For TiWO4 (Cmmm), we look for the biaxial strain in the (001) plane at which the in-plane stress comes to -5.47 GPa, allowing a deviation of 0.60 GPa. Each run uses revPBE in SIESTA 5.4.2. Calculations are available only at the following settings: -1.5, -0.75, +0.75 and +1.5 %.

At +1.5 %, the first result is 5.59 GPa. The value so far is too high. Because more stretching needs more tensile stress, the next setting should lie on the side this indicates, so we try -0.75 %. It gives -2.80 GPa. The linear estimate from the last two runs is about -1.47 %. Taking the nearest setting, -1.5 %, we find -5.61 GPa. This is within the tolerance, so the search ends.